Which share of Ta replaced by Nb gives Ta2O5 (Cm) the wanted density

I want the share of Ta replaced by Nb at which Ta2O5 (Cm) has a density of 4.727 g/cm³, to within 0.200 g/cm³. To find it, I run MACE-MPA-0 calculations in MACE. The settings available to me are 0, 33.3, 66.7, 83.3 and 100 %, and nothing in between.

The first run, at 66.7 %, gives 5.739 g/cm³. The value is above the target. To learn which direction lowers it, I run a second point at 0 % and get 7.933 g/cm³. I draw a straight line through the last two results. It meets the target near 97 %, so I run at 100 %, the closest setting, and get 4.655 g/cm³. That is close enough to the target of 4.727 g/cm³, and I stop.